**The strain along [110] under uniaxial stress that gives Sn2Pb3Te3Se2 (I4mm) a chosen density**

At what strain along [110] under uniaxial stress does the density of Sn2Pb3Te3Se2 (I4mm) come to 7.00 g/cm³, within a tolerance of 0.02 g/cm³? Calculations with PET-MAD-S 1.6 in UPET 0.3.1 are used to find out. Calculations for this entry are available only at -3, -1.5, 0, +1.5 and +3 %.

Starting at -1.5 %, the calculation gives 7.32 g/cm³. The value so far is too high, and since stretching a crystal usually lowers its density, the next setting to try is 0 %, which gives 7.24 g/cm³. By a linear estimate from the last two runs, the target should lie near +4.5 %. Using the closest available setting, +3 %, gives 7.00 g/cm³. The value is close enough to the target of 7.00 g/cm³, which ends the search after three runs.